This entry follows a search through 9 crystals that contain arsenic for a minimum direct gap of 0.71 eV, within 0.06 eV. Each candidate is calculated in turn with WC, using FLEUR MaX-R8.1. The crystal structures were relaxed with r2SCAN before these calculations.

The candidates and their known values of mean atomic mass are listed below.

```
candidate,mean atomic mass (u)
ScNiAs (half-Heusler),60
Al4GaAsP4 (R3m),38
LiZnAs (half-Heusler),49
BAs (zinc blende),43
AlAs (wurtzite),51
BaZnAsF (P4/nmm),74
CdSiAs2 (I-42d),73
Al4SbAs3 (Amm2),57
SrZn2As2 (P-3m1),74
```

Since earlier results for crystals that contain arsenic show a higher mean atomic mass mostly going with a smaller minimum direct gap, the search follows that pattern when choosing candidates. The first candidate is SrZn2As2, with a minimum direct gap of 0.25 eV. That is too low, so next comes a crystal with a lower mean atomic mass: CdSiAs2, at 73 u. It gives 0.50 eV. The result is below the target, so the next candidate should have a lower mean atomic mass. Al4SbAs3, with 57 u, comes out at 0.70 eV. This is the crystal the search was after, found after three runs.